K2TaNbO6 (P4/mmm): finding the strain along [001] under uniaxial stress that gives the wanted maximum zone-centre phonon frequency without LO shift

For K2TaNbO6 (P4/mmm), which strain along [001] under uniaxial stress gives a maximum zone-centre phonon frequency without LO shift of 744.83 cm⁻¹? A result within 9.00 cm⁻¹ counts. We find out with PET-OMat-S in UPET. Keep the available settings in mind. They are -2.4, -1.2, 0, +1.2 and +2.4 %, and nothing in between.

First run: at 0 %, we get 788.45 cm⁻¹. We are above the target, but one run gives no direction. The second run, at +2.4 %, gives 698.81 cm⁻¹. A straight line through the last two runs reaches the target at about +1.2 %. The nearest available setting is +1.2 %. It gives 742.54 cm⁻¹. This is close enough to the target of 744.83 cm⁻¹, and we stop after three runs.